# Finding the thickness of a film with (001) faces that gives KI (rock salt) a chosen band gap

The goal is to find the thickness of a film with (001) faces that gives KI (rock salt) a band gap of 4.060 eV, within 0.006 eV. Calculations with PBEsol in VASP 6.6.1 are used for this. Results can be computed for 7, 10.5, 14 and 17.5 Å, but not for any other setting.

At 14 Å, the first run gives 3.961 eV.

The result is below the target. With only one run, the direction is not yet known. A second run at 7 Å gives 4.059 eV. The result matches 4.060 eV within the tolerance. So the search stops after two runs.